Among 12 crystals that contain lithium, we look for an effective electron mass of 0.370 mₑ, within 0.020 mₑ. Calculations with LDA in VASP handle one candidate at a time. The geometries used here were relaxed in advance with PBE.

Each candidate's minimum direct gap is already known from past calculations. The table gathers them in one place.

```
candidate	structure	minimum direct gap (eV)
LiBiO3	C2/c	0.90
CaLi2Si2O6	R-3	3.45
Li2TaSbO6	R-3	3.20
Li2MgSi2O6	R-3	3.70
Li3Bi2PS6	P-3m1	0.50
Na5LiS6	Amm2	1.50
LiGaAsI	R3m	0.56
Cs2LiSbBr6	Amm2	0.50
LiAlIr4O8	F-43m	0.78
Li2TaNbO6	R-3	2.85
Li2TaNbSe6	R3	0.39
LiScIr4O8	F-43m	1.19
```

In earlier results for crystals that contain lithium, those with a larger minimum direct gap mostly had a larger effective electron mass. This rule shapes which candidate comes next. First up is Li2MgSi2O6, with a result of 0.436 mₑ. That is too high, so the next candidate should have a smaller minimum direct gap. The choice is CaLi2Si2O6, whose minimum direct gap is 3.45 eV. It gives 0.494 mₑ. The result for CaLi2Si2O6 moved away from the target, against the rule of thumb. So the minimum direct gap is not all that counts. The search goes on. To lower the result, Li2TaNbO6 is chosen for its smaller minimum direct gap of 2.85 eV. It gives 0.605 mₑ. Against expectation, the result for Li2TaNbO6 drifts away from the target. So the minimum direct gap is only part of the picture. The search carries on. Since the value is too high, we pick Na5LiS6 with its smaller minimum direct gap (1.50 eV) and obtain 0.352 mₑ. The result falls within the tolerance. This is the crystal the search set out to find.